At what thickness of a film with (110) faces does the minimum direct gap of CaO (rock salt) come to 2.72 eV (within 0.01 eV)? To find out, we ran r2SCAN calculations in VASP 6.6.1. These calculations start from structures that had already been relaxed with PBE. The available settings are 3.4, 6.8, 10.2 and 13.7 Å, and no others can be run.

Our first run is at 3.4 Å, with a result of 2.81 eV. The first run already used the setting at one end of the range, and the result came out too high. That leaves only the settings on one side, so the next run uses 10.2 Å, which gives 2.70 eV. Since the target falls between 3.4 Å and 10.2 Å, the next run is at 6.8 Å, in between. The result is 2.72 eV. That lands within the tolerance, so we are done after three runs.